**Selecting one of the crystals of space group I4/m by its density**

With PBE in the unnamed plane-wave code, 14 crystals of space group I4/m are calculated one at a time until a density within 0.500 g/cm³ of 8.644 g/cm³ is found.

The candidates with their known mean atomic mass are as follows.

| candidate | mean atomic mass (u) |
|---|---|
| ZnBe2Te5 | 90.18 |
| CdS5 | 45.45 |
| CuSn4 | 107.68 |
| Hf5H2 | 127.78 |
| Ta4In | 167.72 |
| In4Ru | 112.07 |
| Ta4Ge | 159.29 |
| TaH4 | 37.00 |
| Ti4Mo | 57.48 |
| Fe4Pt | 83.69 |
| W5C | 155.20 |
| SiO2 | 20.03 |
| NiCu4 | 62.58 |
| La2NbO5 | 56.34 |

For crystals of space group I4/m, previous results show that the density is mostly higher where the mean atomic mass is higher. The next candidate is chosen with this in mind. ZnBe2Te5 is calculated first, giving a density of 5.862 g/cm³. This is too low, so a crystal with a higher mean atomic mass is taken next: Hf5H2, with 127.78 u. It gives 12.473 g/cm³. On a linear estimate the target corresponds to a mean atomic mass of about 106.00 u. Among those left, CuSn4 lies closest with 107.68 u. Its result is 7.267 g/cm³. The last two results, taken on a straight line, point to a mean atomic mass of about 113.00 u. The next candidate is therefore In4Ru (112.07 u), giving 8.762 g/cm³. This crystal is therefore the one sought, and no further candidates are examined.